Finding the biaxial strain in the (001) plane that gives FeN (zinc blende) a target density

Goal of this workflow: a density of 6.45 g/cm³ (within 0.01 g/cm³) for FeN (zinc blende), reached by adjusting the biaxial strain in the (001) plane. Each run is a PBEsol calculation in Quantum ESPRESSO. Only the following settings are available for runs: -2.4, -1.2, 0, +1.2 and +2.4 %.

Running at 0 % first, we obtain 6.38 g/cm³. Running -1.2 % next gives 6.41 g/cm³. This setting was chosen because the value was too low and stretching a crystal usually lowers its density. From the last two runs, a linear estimate lands at about -2.8 %. The closest setting we have is -2.4 %. There the value is 6.45 g/cm³. The result falls within the tolerance, which completes the search.